At which pressure does the minimum direct gap of In5AsP4 (I-4) come to 0.715 eV, within 0.020 eV? Calculations with PBE in VASP 6.6.1 give the answer. Keep in mind that runs exist for 0, 2, 4 and 6 GPa only.

We start at 0 GPa, which gives 0.237 eV. The first run was made at an extreme setting, and the result was below the target. Only one side of the range is left to try. With 2 GPa the value is 0.412 eV. A straight line through the last two runs reaches the target at about 5.5 GPa. The nearest setting available is 6 GPa, which gives 0.701 eV. This is within the tolerance, so the search stops here.